The aim is to identify, among 10 crystals that contain carbon, one with a band gap of 3.462 eV within 0.100 eV. The candidates are calculated one after the other with HSE06 in VASP 6.6.1. All calculations were performed on structures that had been relaxed with PBEsol beforehand.

Values of the mean atomic mass, known beforehand for every candidate, are collected in the following table.

```
candidate      structure  mean atomic mass (u)
Rb2PdC2            P-3m1                 60.28
Y3TlC              Pm-3m                 96.62
Mg2C        antifluorite                 20.21
SiC             wurtzite                 20.05
Si3GeC4             P3m1                 25.62
HfSi2C3           P6_3mc                 45.12
Na3MnAsCO7        P2_1/m                 24.83
ZnSiCS               R3m                 34.38
GeC7               P-43m                 19.59
SrMg2CO             P3m1                 32.85
```

The choice is guided by a trend seen in earlier results for crystals that contain carbon: among them, a higher mean atomic mass mostly goes with a smaller band gap.

For the first candidate, ZnSiCS, the calculation gives 1.825 eV. A crystal with a lower mean atomic mass is needed because the last value is too low. The choice falls on GeC7 (mean atomic mass 19.59 u), which gives 3.489 eV. Since this value lies within the tolerance, the crystal is identified as the one that was sought, two runs having been made in all.